We searched for the biaxial strain in the (0001) plane that brought the band gap of Mo2TeSe2S (P3m1) to 0.376 eV, within 0.010 eV, using rev-vdW-DF2 calculations in Quantum ESPRESSO 7.5. The available settings were 0, +0.5, +1 and +1.5 %, and no runs were made at other values.

The first run, at 0 %, gave 0.553 eV. The first result, obtained at the end of the available range, was too high. Only one direction was left to search, and +0.5 % was tried next. It gave 0.464 eV.

A straight line through the last two runs reached the target at about +0.99 %. The nearest available setting was +1 %, which gave 0.377 eV. With this result inside the tolerance, the search was complete after three runs.